**Selecting from films that contain titanium on the basis of density of states near the Fermi level**

Among 17 films that contain titanium, the aim is to find one with a density of states near the Fermi level of 1.009 states/eV per atom, within 0.050 states/eV per atom, by calculating the density of states near the Fermi level with PBEsol in Quantum ESPRESSO for one candidate after another. The mean nearest-neighbour distance of each candidate is known from earlier calculations and is listed below.

```
candidate        crystal structure                    film  mean nearest-neighbour distance (Å)
TiNiSi2(100)                Pmn2_1                   9.5 Å                                2.381
Ti4VCN4(001)                  Immm                   7.4 Å                                2.020
TiNbCN(11-20)                 P3m1                   7.4 Å                                2.057
LiTiO2(001)               I4_1/amd                   4.2 Å                                1.999
TiTaSi4(010)                  Amm2                   7.1 Å                                2.467
TiTaSi2Ge2(100)                 C2                   4.3 Å                                2.577
TiNiGe2(100)                Pmn2_1                   3.9 Å                                2.434
TiTaAl3Co(010)                Amm2                   3.7 Å                                2.461
TiTa(010)                     Cmmm                  13.7 Å                                2.732
TiTaMo2(010)                     –  9 Å, Ta at the surface                                2.644
TiWSi2(100)                   Imm2                   6.2 Å                                2.494
TiAlRu2(110)               Heusler                   6.4 Å                                2.533
Ti2CO(11-20)                  R-3m                   9.0 Å                                2.056
Ti2CuAg(110)                  P4mm                   4.5 Å                                2.534
Ti2C(11-20)                   R-3m                   4.6 Å                                2.024
ZrTi3N4(110)                P4/mmm                   8.6 Å                                2.036
Ti3Sn(001)                    Cmcm                   7.0 Å                                2.782
```

Since earlier results for films that contain titanium show a larger mean nearest-neighbour distance mostly going with a higher density of states near the Fermi level, the candidates are chosen accordingly. The first candidate is Ti2CO(11-20), and its density of states near the Fermi level comes out as 0.355 states/eV per atom. The value falls short, so the choice falls on a larger mean nearest-neighbour distance: TiNiGe2(100) (2.434 Å) yields 0.622 states/eV per atom. With the result below the target, TiTaMo2(010) is chosen for its larger mean nearest-neighbour distance of 2.644 Å. It gives 0.987 states/eV per atom. Since this is within the tolerance of the target value, this crystal is the one that was looked for, found after three runs.